A crystal with a net spin moment per atom of 1.32 μB, to within 0.06 μB, is to be found among 13 films that contain iron. Each candidate is calculated in turn with PBEsol in VASP.

For each candidate, the density of states near the Fermi level had already been calculated. These values are collected in the table below.

```
candidate        crystal structure                     film  DOS within 0.2 eV of the Fermi level (states/eV per atom)
FeCo2Se4(001)                 C2/m                    5.3 Å                                                      0.924
MnFe3NiPt(110)                P4mm                    3.6 Å                                                      1.155
FeCo2(11-20)                 P-6m2                    6.1 Å                                                      0.984
Ti2Fe3Co5(110)                   –  10 Å, Ti at the surface                                                      0.822
NbFeO4(100)                   Cmmm                    6.5 Å                                                      0.489
FeNi2(001)                    P2/m                   12.1 Å                                                      1.026
MnFeTe2(10-10)               P-3m1                    3.5 Å                                                      1.054
Fe4Ni(100)                    C2/m                   11.5 Å                                                      1.129
Al2Fe3Ni5(101)                   –  10 Å, Al at the surface                                                      0.718
MnFe2Ni3B3(010)                  –   8 Å, Mn at the surface                                                      0.683
Fe3Co(010)                    Immm                    5.9 Å                                                      0.872
Fe6AuPt(111)                     –   8 Å, Au at the surface                                                      1.104
FeBi2(101)                  I4/mcm                   10.9 Å                                                      0.961
```

Among films that contain iron, a higher density of states near the Fermi level has mostly been found together with a larger net spin moment per atom in earlier results, and the selection was guided accordingly.

NbFeO4(100) is calculated first. A net spin moment per atom of 0.73 μB is obtained. Since the value is too low, a candidate with a higher density of states near the Fermi level is chosen. MnFe2Ni3B3(010) (0.683 states/eV per atom) gives 0.91 μB. A straight line through the last two results puts the target at a density of states near the Fermi level of about 1.125 states/eV per atom. Of the remaining candidates, Fe4Ni(100) comes closest (1.129 states/eV per atom), and it gives 2.19 μB. A straight line through the last two results puts the target at a density of states near the Fermi level of about 0.826 states/eV per atom. Of the remaining candidates, Ti2Fe3Co5(110) comes closest with 0.822 states/eV per atom, and it gives 1.31 μB. The target of 1.32 μB is matched within the tolerance by this crystal, and the search was closed after four runs.